Question: which of 9 crystals of space group Pna2_1 has a band gap of 4.773 eV, within 0.200 eV? The band gap is calculated with r2SCAN in VASP, one candidate at a time.

The following table gives the mean atomic mass, known beforehand, for every candidate.

```
candidate  mean atomic mass (u)
ZnSiN2                       30
CdAs2                        87
CdSb2                       119
ZnSnN2                       53
VWC                          82
CdP2                         58
MgCl2                        32
Sc2O3                        28
AlAgO2                       42
```

For crystals of space group Pna2_1, earlier results indicate that the band gap is mostly smaller when the mean atomic mass is higher. This is used to select candidates. The first candidate is VWC. Its band gap comes out as 0.000 eV. This is too low, so a crystal with a lower mean atomic mass is next: ZnSiN2, with a mean atomic mass of 30 u. It gives 3.900 eV. The value is below the target. The next candidate, Sc2O3, has a lower mean atomic mass (28 u) and gives 4.751 eV. This crystal satisfies the tolerance for the target value 4.773 eV, which ends the search after three runs.